At what strain along [11-20] under uniaxial stress does the uniaxial stress of Si6GeC5 (P31m) reach −5.26 GPa, to within 1.00 GPa? We answer this with PBE calculations in VASP. Calculations are available only at -3, -1.5, +1.5 and +3 %, so the answer has to be one of these settings.

The search opens with a run at +3 %, which gives 10.27 GPa. +1.5 % is the next choice: the value is too high, and more stretching needs more tensile stress. It yields 5.17 GPa.

A linear estimate based on the last two results gives about −1.6 %. The closest setting available is −1.5 %, and there the result is −5.78 GPa. Since this is within the tolerance of the target value, the search is complete after three runs.

All of the calculations mentioned so far appear below, listed in the order in which they were run.

```
strain (%)  uniaxial stress (GPa)
3                           10.27
1.5                          5.17
−1.5                        −5.78
```